Solving for the biaxial strain in the (0001) plane at which Hf3TiAl2C2 (P-3m1) reaches a target volume per atom

The biaxial strain in the (0001) plane is varied for Hf3TiAl2C2 (P-3m1). The aim is a volume per atom of 15.63 Å³, with a tolerance of 0.03 Å³. VASP 6.6.1 computes each run with PBEsol. The search is limited to the settings -0.75, 0, +0.75 and +1.5 %.

First run: at −0.75 %, the value is 15.46 Å³. The value so far is too low. We know that stretching a crystal usually gives it more volume. The next setting is therefore 0 %. It gives 15.64 Å³. The target of 15.63 Å³ is met within the tolerance. The search stops here. An interpolation between the runs puts exactly 15.63 Å³ at about −0.042 %.